Searching among crystals of space group P2 for a given formation energy

Using r2SCAN in the unnamed plane-wave code, we calculate the formation energy of one candidate after another from 9 crystals of space group P2 until one comes within 0.0900 eV/atom of -2.4764 eV/atom. As a guide, the table below shows the mean atomic mass of each candidate, known beforehand.

| candidate | mean atomic mass (u) |
|---|---|
| SiSn2PbO8 | 50 |
| Si3SnO8 | 28 |
| TiVSi2Ge2 | 50 |
| SiGeSn2O8 | 39 |
| TiSiO4 | 23 |
| GeBiSbTe4 | 131 |
| ZrSn3O8 | 48 |
| HfSn3O8 | 55 |
| TaVSi4 | 57 |

The choice is guided by earlier results for crystals of space group P2, in which those with a higher mean atomic mass mostly have a higher formation energy as well.

The first candidate is HfSn3O8, whose formation energy comes out as -2.3240 eV/atom. As the result lies above the target, the next choice is SiSn2PbO8, with a lower mean atomic mass of 50 u. It gives -1.7720 eV/atom. With SiSn2PbO8 the value moved in the wrong direction, which shows that mean atomic mass does not decide everything. The search continues. Since the value exceeds the target, the next candidate should have a lower mean atomic mass. This is Si3SnO8, at 28 u, which yields -2.4952 eV/atom. The result fits the target, so this is the crystal in question. In all, three runs were made.